This entry tracks a search over pressure for Ni2HgSi (P4/mmm). The target is a lattice parameter a of 2.796 Å within 0.004 Å, and each run uses PBE in VASP. Only 0, 4, 8, 12 and 16 GPa are available as settings for the runs.

The search starts at 0 GPa, which gives 2.853 Å. With the value too high and the fact that pressure usually shortens the lattice parameters, 8 GPa is the next setting to run. It yields 2.814 Å. The target should fall at about 11.7 GPa, going by a straight line through the last two runs. 12 GPa is the nearest available choice and gives 2.798 Å. That is within tolerance, so the search stops here.

All runs described above are listed below in the order they were made.

| pressure (GPa) | a (Å) |
|---|---|
| 0 | 2.853 |
| 8 | 2.814 |
| 12 | 2.798 |